The question is this. At which shear strain between [110] and [001] does the band gap of PbTe (rock salt) reach 1.58 eV, within 0.01 eV? We answer it with calculations using TASK in GPAW 26.7.0. These results rest on structures relaxed with HSE06, which is another method than the one used here. Only a fixed set of settings can be run: 0, +1.2, +2.4 and +3.6 %.

A first calculation at 0 % gives 1.67 eV.

The first setting tried was the outermost one available. The value it produced was too high. Only one direction is left open. The next run uses +1.2 % and returns 1.58 eV.

We are now within the tolerance, and the search is complete.